At which biaxial strain in the (001) plane does the volume per atom of GaAlN2 (P-4m2) reach 11.291 Å³, within 0.020 Å³? Calculations with RPBE in ABINIT answer this. Only the values -2, -1, 0, +1 and +2 % can be sampled in the calculations.

The search begins at 0 %, which gives 11.456 Å³. The value so far is too high. We know that stretching a crystal usually gives it more volume. The next run therefore used −1 %. It gave 11.343 Å³. The last step went the right way but not far enough. The next run is at −2 %, further on, and gives 11.224 Å³. No setting meets the target. The settings −2 % and −1 % are neighbours, and the target of 11.291 Å³ lies between their results. Neither result is within the tolerance. The closest is −1 %, with 11.343 Å³. A straight line between the two results reaches the target at about −1.4 %.